Single layers selected by effective hole mass

Calculations with PBEsol in GPAW, carried out for one candidate at a time, are used to find which of 11 single layers has an effective hole mass of 1.58 mₑ within 0.02 mₑ. A relaxation with PBE preceded these calculations and supplied the crystal structures. The minimum direct gap of every candidate is known from earlier calculations and is given in the following table.

| candidate | minimum direct gap (eV) |
|---|---|
| ZrTiPtS6 | 1.17 |
| MoSe2 | 1.43 |
| BiSbTe3 | 1.01 |
| InTe | 1.52 |
| BiSbSe3 | 0.85 |
| ZrTiSnS6 | 0.87 |
| HfO2 | 4.93 |
| Hf2PtSeS5 | 1.12 |
| HfSe2 | 1.34 |
| InSe | 1.81 |
| ZrHfTiS6 | 1.07 |

Earlier calculations on single layers indicate that minimum direct gap and effective hole mass mostly rise together: a larger minimum direct gap usually accompanies a larger effective hole mass. The candidates are chosen accordingly.

Calculated first, InSe has an effective hole mass of 0.65 mₑ.

As the result falls short of the target, the next candidate has a larger minimum direct gap. This is HfO2, at 4.93 eV, which gives 1.59 mₑ.

The result matches the target of 1.58 mₑ within the tolerance, so this is the crystal that was looked for.